**Searching over the pressure for a wanted minimum direct gap of Au2S (Pn-3m)**

Here we search for the pressure that gives Au2S (Pn-3m) a minimum direct gap of 1.83 eV, to within 0.01 eV. The calculations are done with PBEsol, using VASP. To answer this, we work with a short list of settings: 0, 1, 2 and 4 GPa. No other settings can be used for the runs.

We begin at 0 GPa. This first run gives 1.94 eV. A value that is too high at an extreme setting narrows the search a good deal: only the settings on one side are left. Following this, we move on to 1 GPa. The calculation gives 1.89 eV. A linear estimate from the last two runs puts the target at about 2.2 GPa. The nearest setting we can use is 2 GPa, which gives 1.83 eV. This is within the tolerance, so we stop. In total the search needed three runs.